**Which of the crystals of four elements has the wanted band gap?**

To find which of 13 crystals of four elements has a band gap of 3.2 eV within 0.1 eV, we run r2SCAN calculations in the unnamed plane-wave code, one candidate at a time.

From earlier calculations, we have the following values of mean nearest-neighbour distance for the candidates.

```json
[
  {"candidate": "AgSbSeS (R3m)", "mean nearest-neighbour distance (Å)": 2.7891},
  {"candidate": "BaSrZr2O6 (Cmmm)", "mean nearest-neighbour distance (Å)": 2.2267},
  {"candidate": "MgZn3P2S (P4/mmm)", "mean nearest-neighbour distance (Å)": 2.4705},
  {"candidate": "YAlIn2N4 (I4/mmm)", "mean nearest-neighbour distance (Å)": 2.1466},
  {"candidate": "TaWMoP3 (P-6)", "mean nearest-neighbour distance (Å)": 2.4709},
  {"candidate": "ZrTiMo2Si4 (Pmm2)", "mean nearest-neighbour distance (Å)": 2.5421},
  {"candidate": "LuNbGe2O8 (I-4m2)", "mean nearest-neighbour distance (Å)": 1.8096},
  {"candidate": "AlIn2Sb2N (P3m1)", "mean nearest-neighbour distance (Å)": 2.3803},
  {"candidate": "TaNbIn2O8 (P2)", "mean nearest-neighbour distance (Å)": 1.9587},
  {"candidate": "AlGa3Sb3As (Amm2)", "mean nearest-neighbour distance (Å)": 2.5728},
  {"candidate": "Mg2ZrTiO6 (I4mm)", "mean nearest-neighbour distance (Å)": 1.9154},
  {"candidate": "Ba3HfTi2O9 (Cmmm)", "mean nearest-neighbour distance (Å)": 2.1564},
  {"candidate": "Ba10Al10InPb (Pmm2)", "mean nearest-neighbour distance (Å)": 3.1862}
]
```

Among crystals of four elements, earlier results indicate that the mean nearest-neighbour distance and the band gap tend to move in opposite directions. This is used to guide the choice.

1. First up is AlIn2Sb2N, which gives 0.0 eV.
2. That is too low, so we turn to a crystal with a smaller mean nearest-neighbour distance: LuNbGe2O8, whose mean nearest-neighbour distance is 1.8096 Å. It gives 3.2 eV.

So this crystal is the one sought, found in two runs.